At which biaxial strain in the (0001) plane does Ti2InC (P6_3/mmc) reach a volume per atom of 15.227 Å³, within 0.040 Å³? I worked this out with r2SCAN calculations in the unnamed plane-wave code. Runs are possible at -1, 0, +1 and +2 % and at no setting in between.

At 0 %, the first result was 15.015 Å³. With the current value too low, and given that stretching a crystal usually gives it more volume, the sensible next step was +2 %. It produced 15.491 Å³. A straight line through the last two runs reaches the target at about +0.9 %. The nearest setting available is +1 %, which gave 15.253 Å³. This lands close enough to the target of 15.227 Å³, and the search ended after three runs.